# Finding a crystal with a set maximum atomic spin moment among crystals of space group Cmcm

Among 11 crystals of space group Cmcm, which reaches a maximum atomic spin moment of 4.38 μB to within 0.20 μB? VASP calculations with PBE+U, one candidate at a time, will tell. The candidates and their volumes per atom, as obtained in earlier calculations:

| candidate | volume per atom (Å³) |
|---|---|
| EuMg3Ge3 | 23.2 |
| MnSn2O5 | 14.1 |
| KZrMnF7 | 15.5 |
| EuAlRe2C | 17.0 |
| Eu2LuRh2Si3 | 21.3 |
| CaEuZn3Ge6 | 20.5 |
| MnTlSnF7 | 15.6 |
| RbNaMnO3 | 14.9 |
| EuInClO2 | 21.8 |
| CoRhO3 | 11.0 |
| GdZn10Ru2 | 16.0 |

Among crystals of space group Cmcm, a larger volume per atom has mostly gone with a larger maximum atomic spin moment in earlier results, and the search uses this.

1. The first candidate is EuMg3Ge3, with a maximum atomic spin moment of 6.74 μB.
2. The result is above the target. We move to a smaller volume per atom and take EuAlRe2C (17.0 Å³), which gives 6.64 μB.
3. Too high, so next comes a crystal with a smaller volume per atom: CoRhO3, at 11.0 Å³. It gives 2.74 μB.
4. Linear estimate: volume per atom ≈ 13.5 Å³. Closest remaining candidate: MnSn2O5, at 14.1 Å³. Result: 4.61 μB.

No crystal was found. Judging by the results and the search rule, the volume per atom should lie between 11.0 Å³ and 14.1 Å³, yet every remaining candidate falls outside this interval. Closest was MnSn2O5, with 4.61 μB.